### A target maximum zone-centre phonon frequency without LO shift among crystals of space group Cmmm

Which of 10 crystals of space group Cmmm has a maximum zone-centre phonon frequency without LO shift of 255.6 cm⁻¹, within 10.0 cm⁻¹? We calculated the maximum zone-centre phonon frequency without LO shift for one candidate at a time with GFN1-xTB in tblite 0.8.0.

Each candidate's mean atomic mass, already known, is given below.

<table>
<tr><th>candidate</th><th>mean atomic mass (u)</th></tr>
<tr><td>Ti8CN7</td><td>30.8</td></tr>
<tr><td>ScTi3C4</td><td>29.6</td></tr>
<tr><td>TaW7</td><td>183.5</td></tr>
<tr><td>V4C3</td><td>34.3</td></tr>
<tr><td>NbRu3O8</td><td>43.7</td></tr>
<tr><td>V4C3O</td><td>32.0</td></tr>
<tr><td>TiNbS4</td><td>44.8</td></tr>
<tr><td>TiMoS4</td><td>45.3</td></tr>
<tr><td>IrRu3O8</td><td>52.0</td></tr>
<tr><td>Ru3PbO8</td><td>53.2</td></tr>
</table>

For crystals of space group Cmmm, earlier results show that a higher mean atomic mass mostly goes with a lower maximum zone-centre phonon frequency without LO shift. The choice of candidate follows this.

1. The search starts with TiNbS4, giving 358.7 cm⁻¹.
2. Above the target, hence a higher mean atomic mass: Ru3PbO8, with 53.2 u, gives 525.5 cm⁻¹.
3. For Ru3PbO8 the value went the wrong way despite the rule of thumb, which shows that the mean atomic mass does not decide everything. We carried on. Because the value exceeds the target, TaW7 is tried next, since its mean atomic mass of 183.5 u is higher. It returns 258.0 cm⁻¹.

This crystal matches the target of 255.6 cm⁻¹, and the search stops.